**A screen of crystals that contain sulfur for a given formation energy**

Which of 14 crystals that contain sulfur has a formation energy of -0.6314 eV/atom, within 0.0400 eV/atom? We calculate the formation energy for one candidate at a time, with PBE+D3(BJ) in VASP. The volume per atom of every candidate is known from earlier calculations. Here they are.

| candidate | structure | volume per atom (Å³) |
|---|---|---|
| BiSb3Te4SeS | Cm | 29.7 |
| Li3Al2GaS6 | C2 | 18.4 |
| Sb4SeS | P-3m1 | 26.5 |
| Fe4TeS3 | P4mm | 16.6 |
| Mo4Se5S3 | Cm | 18.8 |
| Ti2NbWS8 | P-6m2 | 18.1 |
| SbAsTe2S | C2/m | 26.9 |
| W2Mo2Te5SeS2 | Pm | 22.1 |
| HfNbMoS6 | P3m1 | 18.7 |
| W2Mo2Se7S | P3m1 | 19.5 |
| WS3 | P4/mbm | 34.1 |
| RuS2 | Pa-3 | 14.6 |
| Mo2TeS3 | Imm2 | 19.2 |
| TaSnTeS3 | P3m1 | 22.0 |

The volume per atom helps us here. In earlier results for crystals that contain sulfur, crystals with a larger volume per atom mostly also had a higher formation energy. The search begins with WS3, which gives -0.2005 eV/atom. This is too high. So we pick a crystal with a smaller volume per atom: SbAsTe2S, with 26.9 Å³. It gives -0.1021 eV/atom. This goes against our guide. The result for SbAsTe2S is further from the target. Clearly the volume per atom does not decide everything. The search goes on. To bring the value down, a candidate with a smaller volume per atom is needed. Mo4Se5S3, whose volume per atom is 18.8 Å³, gives -0.7998 eV/atom. The straight line through the last two results reaches the target at a volume per atom of about 20.8 Å³, and TaSnTeS3 (22.0 Å³) is closest among those left. It gives -0.4844 eV/atom. Linear estimate puts the volume per atom at about 20.5 Å³, so W2Mo2Se7S (19.5 Å³) is next. It gives -0.6533 eV/atom. With this crystal the search is complete.